Calculations with PET-OMat-S in UPET determine the biaxial strain in the (001) plane that brings the volume per atom of ZrHf3Si4 (Pm) to 17.06 Å³ within 0.05 Å³. The available settings are limited to -2.4, -1.2, 0, +1.2 and +2.4 %.

Run 1 at 0 %: 17.30 Å³. The result is too high, and stretching a crystal usually gives it more volume. The search therefore continues with -2.4 %, giving 16.84 Å³. The last two runs, joined by a straight line, put the target near -1.3 %. At -1.2 %, the closest setting available: 17.06 Å³. That matches 17.06 Å³ within tolerance, and the search stops here, after three runs.